# Finding the strain along [1-100] under uniaxial stress that gives Ru4Si3Ge (R3) a target density

Using PBEsol in VASP 6.6.1, we looked for the strain along [1-100] under uniaxial stress at which the density of Ru4Si3Ge (R3) equals 8.74 g/cm³ to within 0.01 g/cm³. The calculations can only be carried out at -2.4, -1.2, 0, +1.2 and +2.4 %, so the answer has to come from among these settings.

The search begins at -1.2 %, where the value is 8.87 g/cm³. Our current value is too high. Physics points the way here: stretching a crystal usually lowers its density. Following that, we moved to +1.2 % and obtained 8.78 g/cm³. The linear estimate from the last two runs is about +2.3 %. The closest setting we can use is +2.4 %, which yields 8.73 g/cm³. That is close enough to the target of 8.74 g/cm³, and no further runs are needed.